I sought the biaxial strain in the (100) plane at which the mean nearest-neighbour distance of HfTaSi2O8 (C2/m) comes to 1.7540 Å with a tolerance of 0.0007 Å, running r2SCAN+D3(BJ) calculations in the unnamed plane-wave code at several settings. The available data are limited to the settings -2.25, -1.5, -0.75 and 0 %.

The first run, at 0 %, gives 1.7679 Å.

It is known that stretching a crystal usually moves its atoms apart. With the current value too high, this points me towards −1.5 %, where the result is 1.7589 Å.

Drawing a straight line through the two most recent points, I expect the target at about −2.32 %. The nearest setting I can use is −2.25 %, giving 1.7545 Å.

The result falls within the tolerance, and three runs were enough to reach it.